We searched for the biaxial strain in the (010) plane that brings the volume per atom of TaW3Se8 (Pmm2) to 19.67 Å³ within 0.08 Å³, using PBE+D3(BJ) in VASP. No setting other than -1.5, 0, +1.5 and +3 % can be run.

First result: 20.66 Å³, at +1.5 %.

The current value is too high. Stretching a crystal usually gives it more volume, so 0 % is the next choice, and it gives 20.15 Å³.

A linear estimate from the last two runs puts the target at about -1.4 %, so we run the closest setting, -1.5 %, and get 19.66 Å³.

That meets the target: -1.5 % gives 19.66 Å³, after three runs.

The runs described above, in sequence:

| strain (%) | volume per atom (Å³) |
|---|---|
| 1.5 | 20.66 |
| 0 | 20.15 |
| -1.5 | 19.66 |